Using PBE in ABINIT, runs on TiB2 (P6/mmm) are made at several values of share of Ti replaced by Zr until the lattice parameter c comes to 3.4668 Å, within 0.0200 Å. Only the settings 0, 33.3, 66.7 and 100 % were available for the calculations.

The initial run at 100 % returned 3.5413 Å. Because the first run was made at the extreme setting and its result was too high, the search can proceed in one direction only. The run at 33.3 % followed and gave 3.3537 Å.

According to a linear estimate based on the last two runs, the target lies at about 74 %. The nearest possible setting is 66.7 %, and it gave 3.4593 Å. The result agrees with the target of 3.4668 Å within the tolerance, so no further runs are needed. The search took three runs.

The table below records each of these runs in the sequence in which it was performed.

```
share replaced (%)   c (Å)
100                 3.5413
33.3                3.3537
66.7                3.4593
```